**Adjusting pressure to reach a target effective hole mass in InTl2I3 (Cmmm)**

This search finds the pressure that brings the effective hole mass of InTl2I3 (Cmmm) to 0.343 mₑ, with a tolerance of 0.006 mₑ. All runs were done with LAK in VASP 6.6.1. Before these calculations, all structures had been relaxed with PBEsol. Keep in mind that the calculations are available at 0, 1.5, 3 and 4.5 GPa and at no other settings.

At 0 GPa, the result is 0.401 mₑ.

Starting from an extreme setting, the first result was too high. Settings on that side are exhausted by definition, so we move inward to 1.5 GPa. The result there is 0.343 mₑ.

This falls inside the tolerance, so no further runs are needed. In total the search took two runs.